Setting the strain along [1-100] under uniaxial stress for a target minimum direct gap in AlGaIn2Se3S (P3m1)

We look for the strain along [1-100] under uniaxial stress that gives AlGaIn2Se3S (P3m1) a minimum direct gap of 0.734 eV, within 0.010 eV, using PBE+D3(BJ) calculations in GPAW. The available runs cover -1.6, -0.8, 0, +0.8 and +1.6 % and nothing in between.

We start at 0 % and obtain 0.637 eV.

This falls short of the target, but with only one result the direction is unclear. A second run at +0.8 % gives 0.583 eV.

A linear estimate from the last two results points to about −1.44 %. We run the nearest available setting, −1.6 %, and get 0.739 eV.

This lies close enough to the target to end the search.

Here are all the runs from this search, in the order they were carried out.

| strain (%) | minimum direct gap (eV) |
|---|---|
| 0 | 0.637 |
| 0.8 | 0.583 |
| −1.6 | 0.739 |